Density across crystals of three elements: progress toward a match

Using CHGNet 0.3.0 in the chgnet package, we searched among 10 crystals of three elements for one whose density is 5.65 g/cm³, allowing a deviation of 0.20 g/cm³, and calculated the candidates one by one. The mean atomic mass of every candidate is already known and is listed in the table below.

```
candidate  structure  mean atomic mass (u)
VSbO4           Cmmm                 39.45
Hf2CN         P4/mmm                 95.75
WSnO5             Pm                 54.65
ZrTiO4          P2/c                 33.85
FeNi2O3        P-3m1                 36.87
ScBiO3           R3c                 60.39
InNi2Sb       Pmn2_1                 88.49
Ca2As2O7        C2/m                 31.09
TiGeO4          Cmmm                 30.75
CeRh3B         Pm-3m                 91.93
```

For crystals of three elements, previous results indicate that the density tends to be higher where the mean atomic mass is higher, and the choice of the next candidate followed this trend. The first candidate was ZrTiO4, whose density came out as 4.24 g/cm³. The result was too low. We therefore chose a candidate with a higher mean atomic mass, VSbO4 with 39.45 u, and obtained 5.66 g/cm³. That matches the target of 5.65 g/cm³, and the search was complete.